The question here is which pressure brings the mean nearest-neighbour distance of PaRbF6 (Cmme) to 2.253 Å, with a tolerance of 0.002 Å. The runs were done with PET-MAD-S 1.6+D3(BJ) in UPET. Runs are possible only at the following settings: 0, 2.5, 5 and 7.5 GPa.

We start at 0 GPa and obtain 2.275 Å. The current result is too high. We know that pressure usually brings the atoms closer together, so we move to 2.5 GPa, and the value there is 2.253 Å. That is close enough to the target of 2.253 Å, and the search stops.